**Tl2Ni3S2 (R-3m): finding the biaxial strain in the (10-10) plane that gives the wanted in-plane stress**

At what biaxial strain in the (10-10) plane does the in-plane stress of Tl2Ni3S2 (R-3m) reach -2.0 GPa, within 0.3 GPa? We answer this with PBEsol calculations in VASP 6.6.1. Pick from -3, -1.5, +1.5 and +3 %. Those are the only settings we can run.

The first try is at +1.5 %, and it gives 1.4 GPa.

The last value was too high. Since more stretching needs more tensile stress, the right move is toward -1.5 %. The result there is -1.8 GPa.

That is within the tolerance, so the search stops here.